At which biaxial strain in the (0001) plane does the density of NbS2 (CdI2 type) reach 4.634 g/cm³, within 0.010 g/cm³? Calculations with PBE+D3(BJ) in VASP answer this. Sampling is restricted to 0, +1, +2 and +3 %, with nothing in between.

Starting at 0 % yields 4.784 g/cm³.

Next is +2 %, chosen because stretching a crystal usually lowers its density and the value so far is too high. It gives 4.634 g/cm³. This falls within the tolerance, so the search for 4.634 g/cm³ ends with two runs.